Al5CoCu3 (P2/m): choosing the pressure to reach a target lattice parameter b

The target is a lattice parameter b of 3.9969 Å for Al5CoCu3 (P2/m), with a tolerance of 0.0040 Å. We vary the pressure and calculate each setting with PBEsol in VASP. Only the settings 0, 2, 4 and 6 GPa can be computed, and the search is restricted to these values.

At 0 GPa, the first calculation gives 4.0470 Å.

The result so far is too high, and pressure usually shortens the lattice parameters. On that basis the search continues with 2 GPa, which returns 4.0204 Å.

From the last two runs, a linear estimate gives about 3.8 GPa. At 4 GPa, the nearest available setting, the result is 3.9957 Å.

Since this is within the tolerance, we stop here.